This section traces a search for the strain along [100] under uniaxial stress at which the transverse strain of BiSeBr (Pnma) equals 0.8 %, within 0.1 %, based on LDA calculations performed in CP2K 2026.2. It should be kept in mind that the calculations were restricted to -1.6, -0.8, +0.8 and +1.6 %.

The first run, at +1.6 %, gives -0.7 %. The current value is too low, and the physics offers a clear guide here: a crystal that is stretched in one direction usually shrinks across it. Following this, the search turns to -0.8 %, where the value is 0.4 %. A straight line through the last two runs reaches the target at about -1.67 %. The nearest available setting is -1.6 %, which gives 0.8 %. With the result now inside the tolerance, the search ends. It required three runs in all.